We look for an ionisation energy of 7.413 eV, within 0.090 eV, among 13 single layers that contain bromine, calculating one candidate at a time with PBE in Quantum ESPRESSO.

Earlier calculations give the band gap of each candidate:

| candidate | band gap (eV) |
|---|---|
| CdBr2 | 3.206 |
| CuTe2Br | 0.860 |
| HfBrN | 2.078 |
| InBr | 2.413 |
| HgBr2 | 2.087 |
| SrCa3Cd4Br16 | 3.290 |
| Sr3CaCd4Br16 | 3.203 |
| CrCoS2Br2 | 0.155 |
| GeSnBrN | 0.872 |
| Ge2BrN | 1.095 |
| BiBr3 | 2.983 |
| BiSBr | 1.738 |
| LiCuBr2 | 2.327 |

Among single layers that contain bromine, a larger band gap mostly goes with a higher ionisation energy, according to earlier results. This helps us choose. The first candidate is BiBr3, with an ionisation energy of 7.306 eV. Too low. We pick a crystal with a larger band gap, Sr3CaCd4Br16 (3.203 eV), and get 7.377 eV. That matches 7.413 eV closely enough, and we have found our crystal.